Our question is at what strain along [0001] under uniaxial stress the band gap of ZnO (wurtzite) reaches 2.62 eV, allowing a tolerance of 0.01 eV. To answer it, we run calculations with HSE06@PBE in GPAW. The geometry of each crystal was taken from a previous relaxation, which used PBEsol as its method. Only -2, -1, 0, +1 and +2 % are available as settings for the runs, and any answer must be chosen from among them.

Our first calculation, at 0 %, yields 2.57 eV. So far the result is too low. With only one point we do not know which way the setting should move, so a second run at +1 % follows, giving 2.55 eV.

A straight line through the last two runs reaches the target at about -2.5 %. The nearest setting available is -2 %, and it gives 2.62 eV. This is close enough to 2.62 eV to count as a match, so no further runs are needed. In total we made three runs.

All the runs from this walk-through are gathered in the next table, listed from first to last.

```
strain (%)	band gap (eV)
0	2.57
1	2.55
-2	2.62
```